# Share of B replaced by Al and the mean nearest-neighbour distance of BP (zinc blende)

Task: find the share of B replaced by Al at which BP (zinc blende) has a mean nearest-neighbour distance of 2.12 Å (tolerance 0.02 Å). Method: PET-OMAD-S, in UPET. Given: calculations can be carried out at 0, 33.3, 66.7 and 100 % and at no intermediate or further setting.

Starting at 100 %: 2.37 Å. Since the first run already sat at an end of the range and came out too high, every remaining candidate lies on one side of it. Next: 33.3 %. Result: 2.03 Å. The target lies between the results at 33.3 % and 100 %, so 66.7 %, between them, is next. It gives 2.11 Å. The result lies within the tolerance around the target 2.12 Å. The search stops after three runs. Interpolation between the runs places exactly 2.12 Å at about 68.0 %.